The bulk modulus of crystals with the half-Heusler structure: a search for a given value

This search aimed to find, among 8 crystals with the half-Heusler structure, one whose bulk modulus came within 4 GPa of 173 GPa. Each candidate was calculated in turn with PBEsol using VASP.

The volume per atom of each candidate was already known from earlier calculations and is listed below.

```
candidate  volume per atom (Å³)
LaPtSb                   25.776
NbFeP                    13.863
VRuSb                    17.759
CdAgSb                   23.434
SrMgGe                   28.234
ZrPtSn                   21.201
GdNiSb                   20.936
TiOsTe                   18.959
```

Among crystals with the half-Heusler structure, earlier results had shown that a larger volume per atom was mostly accompanied by a lower bulk modulus. I used this to choose the next candidate. Starting with NbFeP, the bulk modulus was found to be 230 GPa. This was too high, so a crystal with a larger volume per atom was tried next: VRuSb, with a volume per atom of 17.759 Å³. It gave 179 GPa. From the last two results, a straight line suggested a volume per atom of about 18.217 Å³. Among those left, TiOsTe was nearest at 18.959 Å³, and its result was 176 GPa. This crystal therefore matched the target of 173 GPa, and the search was complete after three runs.